The aim is to find the share of Al replaced by Pd at which Al8Co (I4/mmm) has a longitudinal speed of sound of 5.426 km/s, within 0.040 km/s. The longitudinal speed of sound is calculated with MACE-MPA-0 in MACE 0.3.16. Calculations are available only at 37.5, 50, 75 and 100 %.

We start at 50 %, which gives 5.116 km/s.

The value is below the target. Since a single run gives no direction, a second run follows at 37.5 %, with 5.416 km/s.

This meets the target of 5.426 km/s within the tolerance, and no further runs are needed.